Step by step: setting the volume per atom of Si11Sn (R3) with the biaxial strain in the (0001) plane

At which biaxial strain in the (0001) plane does the volume per atom of Si11Sn (R3) reach 21.932 Å³? We allow a tolerance of 0.070 Å³ and find the answer with SevenNet-l3i5 calculations in SevenNet 0.13.0. Only the following settings are open to us for calculations: 0, +1.5, +3 and +4.5 %. Any answer must come from one of these.

Our first calculation is at 0 %, and the result is 21.458 Å³. The value so far is too low. We know that stretching a crystal usually gives it more volume, so the next setting should lie on the side this points to. We try +3 %, which gives 22.416 Å³.

A straight line through the last two runs reaches the target at about +1.5 %. The nearest setting available is +1.5 %, and it gives 21.930 Å³. That result lies within the tolerance, and we can stop here. The search took three runs.